The target is a formation energy of -0.56 eV/atom, within 0.02 eV/atom, among 11 crystals of space group P3m1. Calculations with PBE+D3(BJ) in GPAW were done for one candidate at a time.

Earlier calculations give the volume per atom for every candidate, as shown in the following table.

| candidate | volume per atom (Å³) |
|---|---|
| GaInAs2 | 25.739 |
| Zn4P2IBr | 24.276 |
| Ga3SbP2 | 23.216 |
| W2TeS3 | 18.849 |
| W4Te3S5 | 19.644 |
| WMo3Te4Se4 | 21.782 |
| Al4Te2SeS | 26.512 |
| CdHgSeS | 27.213 |
| GaInP2 | 22.985 |
| TiMoTe2S2 | 21.136 |
| Al3As2P | 21.947 |

The choice of candidates was guided by earlier results for crystals of space group P3m1, in which a larger volume per atom is mostly accompanied by a higher formation energy. The search started with CdHgSeS, giving a formation energy of -0.41 eV/atom. The value is above the target, so the next candidate has a smaller volume per atom. This is Zn4P2IBr (24.276 Å³), which gives -0.38 eV/atom. The rule of thumb does not work for Zn4P2IBr, whose result moved away from the target. The volume per atom is evidently not the whole story, and the search goes on. Since the result is too high, I moved to WMo3Te4Se4, whose volume per atom is smaller at 21.782 Å³, and this gives -0.42 eV/atom. Since the result is too high, I moved to W4Te3S5, whose volume per atom is smaller at 19.644 Å³, and this gives -0.57 eV/atom. The result is within the tolerance of the target, which means this is the crystal being looked for. The search took four runs.